At what pressure does AlPt (P2_13) reach a lattice parameter a of 4.8879 Å, to within 0.0020 Å? Calculations with PET-OMat-S in UPET can settle this. For this one, runs can be done at 0, 1.5, 3 and 6 GPa and nowhere in between.

A first calculation at 0 GPa comes out at 4.9133 Å.

At this point the result is too high. The physics helps here: pressure usually shortens the lattice parameters. So 3 GPa is the sensible next step, and it returns 4.8875 Å.

That is within the tolerance, so the search stops here.

Interpolated between the runs, the setting for exactly 4.8879 Å is about 2.95 GPa.